### Finding the biaxial strain in the (0001) plane that gives SiO2 (P6_222) the wanted band gap

Using PW91 in Quantum ESPRESSO 7.5, I search for the biaxial strain in the (0001) plane at which the band gap of SiO2 (P6_222) equals 5.623 eV, within 0.007 eV. Before these calculations, I relaxed the crystal structures with PBE. For this question, I am limited to -1.2, 0, +1.2 and +2.4 %.

My first run is at 0 %. The result is 5.608 eV.
This falls short of the target. To learn which way the value moves, I need a second run, and at +2.4 % I get 5.495 eV.
That moved the value away from the target, so I turn around and go to -1.2 %, which gives 5.626 eV.
That meets the tolerance, and the search is complete.